Which strain along [0001] under uniaxial stress brings the mean nearest-neighbour distance of TaVC2 (R-3m) to 2.159 Å within 0.001 Å? Runs with PBE in VASP answer this. The available settings are 0, +0.75, +1.5 and +2.25 %. No other settings can be run.

A first calculation at 0 % returns 2.151 Å.

So far the result is too low. We know that stretching a crystal usually moves its atoms apart. This points to +1.5 %, which gives 2.156 Å.

The linear estimate is about +2.40 %. We use +2.25 %, the nearest setting, and obtain 2.159 Å.

The value is close enough. The search ends after three runs.